Calculations with LDA in PySCF are used to determine the number of layers at which MoSe2 (P6_3/mmc) reaches a band gap of 1.55 eV, allowing a deviation of 0.04 eV. The calculations start from crystal structures that had already been relaxed with PBE+D3(BJ). Calculations are available only at 1, 2, 3 and 4 layers, so the answer can be given only in terms of these settings.

Starting at 2 layers, the first run returns 1.07 eV.

The result falls short of the target, and because one run gives no indication of direction, a second run at 1 layer is needed. It returns 1.57 eV. With this value inside the tolerance, the search is complete, having taken two runs in total.